**Finding a target band gap among crystals that contain indium**

The task: find, among 11 crystals that contain indium, one with a band gap of 1.0 eV, to within 0.1 eV. Each candidate is calculated separately with PBE in VASP.

For every candidate, we already know the mean atomic mass:

| candidate | structure | mean atomic mass (u) |
|---|---|---|
| GaIn5As5P | Cm | 87.45 |
| In2CdSe4 | I-4m2 | 93.99 |
| Al2In2SiO8 | C2/m | 33.82 |
| AlInP2 | P-4m2 | 50.94 |
| MnIn4Ni8Re3 | Pm-3m | 96.40 |
| Al2In2S3O3 | R3 | 42.78 |
| InB3O6 | C2 | 24.32 |
| In3Ni4Ag3 | P2/m | 90.28 |
| Sc2GaInN4 | Fmmm | 41.31 |
| GaIn3Cd2O8 | R-3m | 54.79 |
| Sc2Al3InN6 | Amm2 | 30.81 |

In crystals that contain indium, mean atomic mass and band gap mostly move in opposite directions: a higher mean atomic mass goes with a smaller band gap. Earlier results show this, and we use it here.

First candidate: In3Ni4Ag3. Result: 0.0 eV. Too low. We move to a lower mean atomic mass and pick GaIn3Cd2O8, whose mean atomic mass is 54.79 u. This gives 1.0 eV. So GaIn3Cd2O8 is the answer. Its value of 1.0 eV meets the target of 1.0 eV.